# Pressure as a handle on the density of GeSn4C3 (P3m1)

In this exercise, the pressure is varied until the density of GeSn4C3 (P3m1) lies within 0.020 g/cm³ of 6.725 g/cm³. The density is calculated with LDA in VASP. Runs can only be set up at the following settings: 0, 2, 4 and 8 GPa.

A first calculation at 8 GPa yields 7.053 g/cm³. So far the result is too high, and it is known that pressure raises the density. The search therefore continues with 2 GPa and obtains 6.721 g/cm³.

The target of 6.725 g/cm³ is now met within the tolerance, and the search is complete. Between the runs, an interpolation puts the exact value of 6.725 g/cm³ at about 2.07 GPa.